### Pressure and the net spin moment per atom of CoCu2Sn (Heusler)

Calculations with LDA (VWN) in FLEUR MaX-R8.1 show at which pressure the net spin moment per atom of CoCu2Sn (Heusler) comes to 0.154 μB, within 0.004 μB. Before these calculations, the structures were relaxed with a different method, r2SCAN. We can compute results at 0, 2, 4 and 8 GPa, and at no other setting.

The first run, at 0 GPa, gives 0.193 μB.

The search started from an extreme setting. That run gave a value that was too high. All remaining settings therefore lie on one side. The next choice was 4 GPa, which gave 0.155 μB.

This is within the tolerance, and the search ends.